We search for the pressure at which the mean nearest-neighbour distance of NbAl2 (I4/mmm) reaches 2.6954 Å within 0.0030 Å, using PET-OMAD-S calculations in UPET 0.3.1. The available settings are limited to 0, 3, 6 and 9 GPa.

A first run at 3 GPa gives a value of 2.7138 Å. The current value is too high. Since pressure usually brings the atoms closer together, the next run uses 9 GPa and gives 2.6758 Å. A linear estimate from the last two runs places the target near 5.9 GPa. We run the closest available setting, 6 GPa, and obtain 2.6940 Å. This satisfies the tolerance, and the search concludes.